For AlP (zinc blende), the thickness of a film with (110) faces is to be found at which the band gap equals 0.935 eV within 0.008 eV. To this end, a series of calculations is performed in SIESTA 5.4.2 with WC. The calculations were performed on crystal structures that had first been relaxed with PBE. Runs were possible at 5.8, 9.7, 13.6 and 17.5 Å only, and the discussion below is confined to these settings.

The first calculation, at 13.6 Å, gives 0.956 eV. As the value exceeds the target and the direction of change is not yet known, a second run is carried out at 5.8 Å. It gives 0.319 eV.

The target therefore lies between the results at 5.8 Å and 13.6 Å, so the next calculation is made at 9.7 Å, between these two settings. It gives 0.935 eV. The result agrees with the target of 0.935 eV to within the tolerance, so no further runs are required.

The table that follows records each run in turn, from the first to the last.

| thickness (Å) | band gap (eV) |
|---|---|
| 13.6 | 0.956 |
| 5.8 | 0.319 |
| 9.7 | 0.935 |